We look for the strain along [001] under uniaxial stress at which the mean nearest-neighbour distance of NbCrS4 (Cmmm) reaches 2.378 Å, within 0.001 Å, using PET-OMat-S in UPET 0.3.1. The available settings are -2, -1, 0, +1 and +2 %, and runs are limited to these.

At 0 %, the first result is 2.374 Å. Next comes +2 %, chosen because stretching a crystal usually moves its atoms apart and the value so far is too low. This run gives 2.382 Å. Linearly, the last two runs point to about +1.0 %. Running at +1 %, the nearest available, yields 2.378 Å. This lies within the tolerance of the target, so the search ends after three runs.